Screening crystals that contain tin for a chosen maximum atomic spin moment

I looked among 16 crystals that contain tin for a maximum atomic spin moment of 4.5 μB, within 0.2 μB. The maximum atomic spin moment was calculated for one candidate after another, with PBE+U in VASP.

Values of the volume per atom from earlier calculations are available for all candidates. They are listed here.

| candidate | structure | volume per atom (Å³) |
|---|---|---|
| CsNiSn3O8 | Cm | 14.1 |
| GdRuSn4 | I4/mcm | 24.6 |
| Eu2Pt2Sn | P4/mbm | 24.9 |
| EuAl2GeSn | Pnma | 25.4 |
| EuCu9Sn4 | I4/mcm | 17.0 |
| EuMn6Sn6 | P6/mmm | 18.2 |
| Eu2SnO4 | P4_2/ncm | 15.4 |
| Eu2CoSn2O7 | P-42_1m | 17.1 |
| MnAg2Sn2F14 | C2/m | 15.2 |
| K2Ni2Sn2O7 | P-31m | 14.0 |
| MnSnBO4 | Pnma | 13.2 |
| KCo2SnF9 | C2/c | 14.3 |
| Ni4GeSnO8 | F-43m | 10.9 |
| RbCoSn3O8 | Cm | 13.4 |
| Eu4Mg3Ga2Sn3 | P6_3/mmc | 28.0 |
| RbFeSnO4 | P31c | 20.1 |

I relied on a trend seen in earlier results for crystals that contain tin: where the volume per atom is larger, the maximum atomic spin moment is mostly larger as well.

A first run for Eu2SnO4 gives 6.7 μB.

Too high, so I looked for a smaller volume per atom and took Ni4GeSnO8 (10.9 Å³). The result is 1.8 μB.

A straight line through the last two results puts the target at a volume per atom of about 13.4 Å³. Of the remaining candidates, RbCoSn3O8 comes closest (13.4 Å³), and it gives 0.0 μB.

Against the rule of thumb, RbCoSn3O8 took the result further from the target. The volume per atom alone does not decide the outcome, and the search goes on. Since the result is too low, the next candidate has a larger volume per atom. I chose KCo2SnF9 (14.3 Å³), which gives 3.2 μB.

That is too low, so I turned next to a crystal with a larger volume per atom: MnAg2Sn2F14, whose volume per atom is 15.2 Å³. It gives 4.5 μB.

This is the crystal sought, with a value that matches 4.5 μB within the tolerance.